The task is to find, among 9 crystals of three elements, a crystal with a minimum direct gap of 1.478 eV within 0.100 eV. We calculate one candidate after another with PBE+D3(BJ), using CP2K. The crystal structures come from an earlier relaxation with PBE.

The table below lists the known mean atomic mass of each candidate.

```
candidate,structure,mean atomic mass (u)
Ga2CdO4,spinel,45.1
Cd3SeS2,P3m1,80.1
Si3Ge3N8,Imm2,29.6
MgCd4Se5,R3m,86.9
Al3PN2,Cmc2_1,23.3
Zn3Ga2O6,R3m,39.2
InP3O9,Cc,27.1
MgSiO3,C2/m,20.1
GaInO3,P6_3/mmc,46.5
```

To choose the next candidate, I rely on earlier results for crystals of three elements: those with a higher mean atomic mass mostly have a smaller minimum direct gap.

The search opens with InP3O9, which gives 4.288 eV.

This is above the target, so we pick a crystal with a higher mean atomic mass next: Cd3SeS2, with a mean atomic mass of 80.1 u. It gives 0.591 eV.

To raise the result, we look for a crystal with a lower mean atomic mass. GaInO3, at 46.5 u, gives 1.485 eV.

The search stops here, after three runs, because this crystal meets the target closely enough.